Finding the pressure that gives Al12CuAgIr2 (P3m1) a chosen volume per atom

This page records a search for the pressure at which the volume per atom of Al12CuAgIr2 (P3m1) comes to 14.2 Å³, with a tolerance of 0.1 Å³. All runs use r2SCAN in VASP. Any answer must be taken from the settings that can actually be run, which are 0, 5, 10, 15 and 20 GPa.

Starting at 0 GPa, the result is 16.0 Å³. The current value is too high. It is known that pressure lowers the volume per atom, so 10 GPa is the sensible next step. The run at 10 GPa gives 14.6 Å³.

A straight line through the last two runs reaches the target at about 12.9 GPa. The nearest available setting is 15 GPa, which gives 14.2 Å³. The result lies within the tolerance, which ends the search after three runs.